Which pressure gives Cd6TeSe2S3 (P4/mmm) a volume per atom of 21.39 Å³, within 0.10 Å³? To find out, we ran PBE+D3(BJ) calculations in CP2K at several settings. The available settings for this search are 0, 2, 4, 6 and 8 GPa, so the answer has to be taken from these alone.

A first calculation at 8 GPa gives a value of 20.53 Å³. Because pressure lowers the volume per atom, a result that is too low tells us which side of the range to try next. We therefore choose 6 GPa and obtain 20.95 Å³. Based on a linear estimate through the last two runs, the target should lie at about 3.9 GPa. At 4 GPa, the nearest available setting, the result is 21.42 Å³. This is within the tolerance, and the search ends with three runs in total.

All runs discussed so far are summarized in the following table, listed in the sequence in which they were carried out.

```
pressure (GPa),volume per atom (Å³)
8,20.53
6,20.95
4,21.42
```